The aim is to identify, among 11 films with (110) faces that contain lead, a crystal whose minimum direct gap is 0.29 eV to within 0.05 eV. Candidates are calculated one after another with PBE using VASP. For reference, the mean nearest-neighbour distances of the candidates, taken from earlier calculations, are as follows.

| candidate | crystal structure | film | mean nearest-neighbour distance (Å) |
|---|---|---|---|
| PbTe(110) | rock salt | 13.9 Å | 3.100 |
| GePb(110) | zinc blende | 4.6 Å | 2.773 |
| Pb2SeS(110) | P4/mmm | 6.0 Å | 2.754 |
| Mg2Pb(110) | antifluorite | 4.9 Å | 2.987 |
| MgPb2Te2Se(110) | I4mm | 12.6 Å | 2.887 |
| Pb3SeS2(110) | I4/mmm | 9.1 Å | 2.943 |
| SnPbTe2(110) | P4/mmm | 16.2 Å | 3.144 |
| BaPbCl4(110) | – | 10 Å, Pb at the surface | 2.929 |
| PbSe(110) | rock salt | 13.1 Å | 2.907 |
| Pb2TeS(110) | P4/mmm | 12.6 Å | 2.913 |
| PbS(110) | rock salt | 8.5 Å | 2.755 |

In earlier results for films with (110) faces that contain lead, the minimum direct gap was mostly smaller when the mean nearest-neighbour distance was larger. This tendency is used to select among the candidates.

PbSe(110) is taken first. Its minimum direct gap comes out as 0.97 eV. The value is above the target. Next comes a crystal with a larger mean nearest-neighbour distance: Mg2Pb(110), at 2.987 Å. Its result is 0.26 eV. This value lies within the tolerance, which identifies the crystal sought. The search stops after two runs.